**Tuning the mean nearest-neighbour distance of NiCu3 (Cmmm) by pressure**

At which pressure does the mean nearest-neighbour distance of NiCu3 (Cmmm) reach 2.4168 Å, within 0.0010 Å? Calculations with PBEsol in GPAW answer this. The available settings are limited to 0, 1.5, 3, 4.5 and 6 GPa.

At 0 GPa, the first result is 2.4286 Å. So far the value was too high. The next setting, 1.5 GPa, lies on the side indicated by the fact that pressure usually brings the atoms closer together. Its result was 2.4223 Å. A linear estimate points to roughly 2.8 GPa, so the next run is at the nearest setting, 3 GPa. It gives 2.4162 Å. This is within the tolerance. The search ends after three runs.